### The strain along [0001] under uniaxial stress that gives Al2O3 (R-3) a chosen maximum zone-centre phonon frequency without LO shift

Calculations with PBEsol, run in VASP, were used to find the strain along [0001] under uniaxial stress that brings the maximum zone-centre phonon frequency without LO shift of Al2O3 (R-3) to 733.45 cm⁻¹, allowing a deviation of 1.00 cm⁻¹. Calculations for this entry are available only at -1, 0, +1 and +2 %.

The opening run is made at 0 % and comes out at 727.43 cm⁻¹. That falls short of the target, but one run alone does not reveal the direction to take. A second run at +2 % yields 714.48 cm⁻¹. By a linear estimate from the last two runs, the target should lie near -0.9 %. Using the closest available setting, -1 %, gives 734.00 cm⁻¹. The value is close enough to the target of 733.45 cm⁻¹, which ends the search after three runs.

For reference, every run mentioned so far appears below, in the sequence in which it was performed.

\begin{tabular}{lr}
\hline
strain (\%) & max. phonon at Γ, no LO shift (cm⁻¹) \\
\hline
0 & 727.43 \\
2 & 714.48 \\
-1 & 734.00 \\
\hline
\end{tabular}